**Setting the volume per atom of HgTe (zinc blende) through the biaxial strain in the (110) plane**

This section determines, by calculation with LDA in Quantum ESPRESSO, the biaxial strain in the (110) plane that gives HgTe (zinc blende) a volume per atom of 33.67 Å³ to within 0.05 Å³. At settings other than -3, -2, -1 and 0 %, no runs could be done.

The calculation at -2 % serves as a starting point and gives 32.97 Å³. The current result is too low, and stretching a crystal usually gives it more volume. This fixes the side on which the next setting is chosen. At -1 % the calculation gives 33.31 Å³. A straight line fitted through the two latest points meets the target near +0.1 %. The closest setting available, 0 %, yields 33.64 Å³. The result therefore agrees with the target of 33.67 Å³ within the tolerance, and no further run is needed.